## Searching among crystals that contain yttrium for a given mean nearest-neighbour distance

Calculations with AM05 in SIESTA are used to find which of 11 crystals that contain yttrium has a mean nearest-neighbour distance of 3.13 Å, within 0.05 Å. They are made for one candidate at a time. The mean atomic mass is already known for all candidates. It is listed in the following table.

\begin{tabular}{lr}
\hline
candidate & mean atomic mass (u) \\
\hline
YSc3GaInN6 (Cm) & 41.03 \\
YSc2N3 (I4/mmm) & 36.81 \\
LuYZn17 (R3m) & 72.39 \\
YTaO4 (Cmmm) & 55.64 \\
YScAl2O6 (R32) & 28.38 \\
YSb (rock salt) & 105.33 \\
YAgTeS (Pmm2) & 89.11 \\
LaY2ScO6 (R3) & 45.77 \\
YZr2Hf (Pmm2) & 112.46 \\
YAl3O6 (R3) & 26.58 \\
Y2Ga3N5 (R-3m) & 45.70 \\
\hline
\end{tabular}

Within crystals that contain yttrium, earlier results show a higher mean atomic mass mostly paired with a larger mean nearest-neighbour distance, and this is what guides the choice here.

Starting with YSc2N3, we find a mean nearest-neighbour distance of 2.21 Å.

To bring the value up, we move to a higher mean atomic mass and take YZr2Hf, at 112.46 u. The calculation gives 3.15 Å.

The result meets the target of 3.13 Å within the tolerance, and this crystal is the one sought.